The question here concerns Al5AsP4 (I-4): for what biaxial strain in the (001) plane is its band gap equal to 1.24 eV, within 0.01 eV? I address it with PBEsol, as implemented in VASP. Calculations are available only at the following settings: -3, -2, -1 and 0 %.

A first calculation at 0 % yields 1.41 eV.

I began at one end of the range of settings, and the result there was too high. All remaining candidates lie on the opposite side, so the second run uses -2 %. It gives 1.24 eV. That is close enough to 1.24 eV, and the search is complete.